## Tuning the density of YScGa4N6 (Cm) by biaxial strain in the (100) plane

We ask at which biaxial strain in the (100) plane the density of YScGa4N6 (Cm) reaches 5.34 g/cm³, within 0.01 g/cm³. PET-OMAD-S calculations in UPET answer this. Calculations are available only at -1.6, -0.8, 0, +0.8 and +1.6 %.

The first run, at 0 %, gives 5.42 g/cm³.

Because stretching a crystal usually lowers its density, a result that is too high points to +1.6 %. That setting gives 5.34 g/cm³.

The result lies within the tolerance. The search ends after two runs.